# Formation energy screening across crystals that contain potassium

Which of these 8 crystals that contain potassium reaches a formation energy of -2.48 eV/atom, to within 0.04 eV/atom? Candidates were calculated one by one, SevenNet-l3i5 in SevenNet. Each candidate already has a calculated mean nearest-neighbour distance from earlier work. These are the values:

| candidate | mean nearest-neighbour distance (Å) |
|---|---|
| K2CdPbCl6 (P4/mmm) | 2.87 |
| KGaSiO4 (P6_3) | 1.86 |
| Cs2Rb3KBr6 (Cmmm) | 3.63 |
| KSmO2 (P6_3/mmc) | 2.40 |
| K2TaNbO6 (C2) | 2.13 |
| KLiTa2O6 (Cmmm) | 2.14 |
| K2NbSbO6 (Amm2) | 2.15 |
| K2ReBr6 (Fm-3m) | 2.81 |

Previous results for crystals that contain potassium say that a larger mean nearest-neighbour distance mostly means a higher formation energy, at least within this group. The search relies on that.

1. The first run, for KLiTa2O6, gives -2.61 eV/atom.
2. The result is too low. KSmO2, whose mean nearest-neighbour distance is 2.40 Å and so larger, gives -2.46 eV/atom.

KSmO2 is on target at -2.46 eV/atom. That took two runs.